### Uniaxial stress of LuAuSn (half-Heusler) as a function of strain along [001] under uniaxial stress

Goal: find the strain along [001] under uniaxial stress at which LuAuSn (half-Heusler) has a uniaxial stress of 0.71 GPa, within 0.10 GPa. We use PBE calculations in Quantum ESPRESSO. The data set covers -1.6, -0.8, +0.8 and +1.6 % and no other settings.

The search begins at −1.6 %, with a result of −1.54 GPa.

Because more stretching needs more tensile stress, a value that is too low calls for a move to +0.8 %. The run with +0.8 % gives 0.71 GPa. This is close enough to 0.71 GPa. The search is complete.